Screening crystals that contain zirconium for a target mean nearest-neighbour distance

We sought, among 11 crystals that contain zirconium, a crystal with a mean nearest-neighbour distance of 1.92 Å to within 0.03 Å. Candidates were calculated one after another with PET-MAD-S 1.6 using UPET.

The candidates and their previously known mean atomic mass are as follows.

```
candidate   structure  mean atomic mass (u)
ZrTi2NbN4        P2/m                 41.99
ZrN         rock salt                 52.62
Zr5SiN8          R-3m                 42.59
ZrHfC2         P4/mmm                 73.43
Zr2CN            Pnma                 52.12
Zr4TiC5          C2/m                 47.28
ZrSi5N8           I-4                 24.55
ZrHfC2          Fd-3m                 73.43
BaZrAl2O6      P2_1/m                 37.85
Zr2CuAuSi4      P-4m2                 69.41
Zr2SiAs        Pmn2_1                 71.36
```

Earlier results establish a tendency within crystals that contain zirconium: those with a higher mean atomic mass mostly have a larger mean nearest-neighbour distance. The candidates were chosen with this in mind.

We began with Zr2CN, for which the mean nearest-neighbour distance is 2.32 Å.

To lower the result, we selected a crystal with a lower mean atomic mass: BaZrAl2O6, at 37.85 u. Its calculation yields 1.87 Å.

Linear estimation from the two most recent results points to a mean atomic mass of about 39.44 u. Among the remaining crystals, ZrTi2NbN4, with 41.99 u, is closest and gave 2.16 Å.

The search concluded without a match. On the basis of the results obtained and the rule that guided the selection, the desired crystal should have a mean atomic mass between 37.85 u and 41.99 u, but none of the untried candidates falls within this interval. The closest result was that of BaZrAl2O6, at 1.87 Å.